**Finding the biaxial strain in the (0001) plane that gives MoS2 (P6_3/mmc) the wanted effective electron mass**

For MoS2 (P6_3/mmc), we search for the biaxial strain in the (0001) plane that gives an effective electron mass of 0.573 mₑ, within 0.007 mₑ. Each run uses r2SCAN+rVV10 in VASP 6.6.1. The workflow accepts only -3, -2, -1 and 0 % as settings, so the answer has to come from this list.

We begin with 0 %, which gives 0.627 mₑ.

We begin at the edge of the range and get a value that is too high. This leaves one direction open, so we continue with −1 % and obtain 0.587 mₑ.

Since the last step helps but is too small, we go on to −2 % and obtain 0.551 mₑ.

The search ends without a match. The neighbouring settings −2 % and −1 % bracket 0.573 mₑ, yet both results miss the tolerance. −1 % comes closest at 0.587 mₑ, and linear interpolation between the two puts the target at about −1.4 %.